Which of 11 lead-doped crystals has a substitution energy of 1.3 eV, within 0.2 eV? We calculate the substitution energy for one candidate at a time. Each run uses PBEsol in the unnamed code. We start from known values. The table shows the distance to the site's neighbours of each candidate, taken from earlier calculations.

```
candidate,crystal structure,defect,mean distance to neighbours (Å)
PdSe2,Pa-3,"Pb-doped, cell of 24 atoms",2.9354
Al3Rh2Ru,P4/mmm,"Pb-doped, cell of 24 atoms",2.6657
InBi2SbTe4S2,–,"Pb-doped, sheet, cell of 20 atoms",3.0602
Zr5HfN6,P-1,"Pb-doped, cell of 24 atoms",2.4603
NaZnAs,P4/nmm,"Pb-doped, cell of 24 atoms",2.8329
Ru7Mo,Cmm2,"Pb-doped, cell of 32 atoms",2.7705
GaCuTe2,R3m,"Pb-doped, cell of 28 atoms",3.0407
PtN2,Pa-3,"Pb-doped, cell of 48 atoms",2.2171
La2Sb,I4/mmm,"Pb-doped, cell of 30 atoms",3.3712
ZrTi4N5,C2/m,"Pb-doped, cell of 30 atoms",2.3470
ZnS,zinc blende,"Pb-doped, cell of 32 atoms",2.7403
```

Among lead-doped crystals, a larger distance to the site's neighbours mostly goes with a lower substitution energy. This is known from earlier results. It guides the choice of candidates.

1. First comes Pb-doped ZrTi4N5. The calculated substitution energy is 8.5 eV.
2. Too high. We move to a larger distance to the site's neighbours and choose Pb-doped InBi2SbTe4S2 (3.0602 Å). The result is 0.5 eV.
3. A straight line through the last two results puts the target at a distance to the site's neighbours of about 2.9889 Å. Of the remaining candidates, Pb-doped GaCuTe2 comes nearest, with 3.0407 Å. It gives 1.1 eV.

This crystal meets the tolerance. The search ends after three runs.